The aim is to find the biaxial strain in the (0001) plane at which TaWSe2S2 (P3m1) has an in-plane stress of −1.8 GPa, within 0.4 GPa. The runs were made with r2SCAN+rVV10 in the unnamed plane-wave code. For this question the available settings are -1.5, -0.75, +0.75 and +1.5 %. No other values can be computed.

The result of the first run, at −1.5 %, is −4.1 GPa. Here the value is too low, and more stretching needs more tensile stress. This points to +0.75 % as the next setting, which yields 1.9 GPa. Following a straight line through the last two runs, the target lies near −0.64 %. The next run uses −0.75 %, the nearest setting, and gives −2.0 GPa. This is within the tolerance of the target, so the search ends after three runs.